At which biaxial strain in the (010) plane does the volume per atom of Sn2AsBr (Pmn2_1) come to 28.52 Å³, within 0.08 Å³? We settle this by calculations with rev-vdW-DF2 in VASP 6.6.1. Calculations are available only at the following settings: -2, -1, 0, +1 and +2 %.

The first run, at 0 %, gives 29.30 Å³.

The value so far is too high. Since stretching a crystal usually gives it more volume, the next setting to try is -1 %, which gives 28.90 Å³.

Following a straight line through the previous two results leads to about -1.9 %, so the next run is at -2 %. It gives 28.51 Å³.

Since this agrees with 28.52 Å³ within the tolerance, the search is complete after three runs.